### A target ionisation energy among films with (110) faces

Which of these 11 films with (110) faces has an ionisation energy of 6.898 eV, within 0.100 eV? We find out by calculating one candidate after another with HSE06@PBE in GPAW 26.7.0. All structures were first relaxed with LDA. The calculations here then started from them. Known band gaps of the candidates, from earlier calculations:

```
candidate     crystal structure                    film  band gap (eV)
BP(110)                       –   8 Å, P at the surface           1.29
MgO(110)            zinc blende                   8.0 Å           4.49
AlAgTe2(110)              I-42d                   8.8 Å           2.10
RbBr(110)             CsCl type                  16.8 Å           4.98
ZrSiO4(110)            I4_1/amd                   7.0 Å           6.30
K2Se3(110)               Cmc2_1                  12.0 Å           1.73
CsKO(110)          half-Heusler                   4.7 Å           2.28
PbSe(110)             rock salt                   8.7 Å           1.50
Ga2SbAs(110)                  –  9 Å, As at the surface           1.13
ZrHfO4(110)              I4_1/a                   7.1 Å           5.54
Ta2O5(110)                 Cmmm                  11.0 Å           4.24
```

In earlier results for films with (110) faces, band gap and ionisation energy mostly rise together: a larger band gap, a higher ionisation energy. That tells us where to look.

We start with RbBr(110), which gives 6.048 eV. Since that is too low, we pick a crystal with a larger band gap, namely ZrSiO4(110) at 6.30 eV. It gives 9.036 eV. The last two results, on a straight line, point to a band gap of about 5.36 eV. ZrHfO4(110) is closest with 5.54 eV and gives 6.878 eV. This is the crystal that was sought, with a value matching 6.898 eV.